Which of 9 crystals that contain gold has a maximum zone-centre phonon frequency without LO shift of 85.28 cm⁻¹, within 3.00 cm⁻¹? To answer this, the maximum zone-centre phonon frequency without LO shift of one candidate after another is calculated with PBEsol in the unnamed plane-wave code.

The mean nearest-neighbour distance of each candidate is already known from earlier calculations and is listed in the table below.

```
candidate	structure	mean nearest-neighbour distance (Å)
In2AuBiSe2	I-4m2	2.6662
InAuPd2	P4/mmm	2.8147
In3Au	Pmm2	3.1261
AuPtSn8	C222	2.7988
InCuAuPd	P3m1	2.6122
CuAuPd2Sn	P3m1	2.5974
Au3Bi	Fm-3m	2.9601
Zn2CuAu	Heusler	2.6254
NaAuO	Cmme	2.0590
```

Earlier results for crystals that contain gold show that those with a larger mean nearest-neighbour distance mostly have a lower maximum zone-centre phonon frequency without LO shift. This trend guides the choice of the next candidate.

1. Starting with In2AuBiSe2, we obtain 182.81 cm⁻¹.
2. The value is above the target. The next candidate therefore has a larger mean nearest-neighbour distance: InAuPd2, at 2.8147 Å, gives 186.80 cm⁻¹.
3. The calculation for InAuPd2 did not follow the rule of thumb, as its result lies further from the target. The mean nearest-neighbour distance is thus only a rough guide, and the search proceeds. To bring the value down toward the target, we move to a larger mean nearest-neighbour distance with Au3Bi, whose mean nearest-neighbour distance is 2.9601 Å. Its result is 84.86 cm⁻¹.

This crystal meets the requirement, and the search is complete after three runs.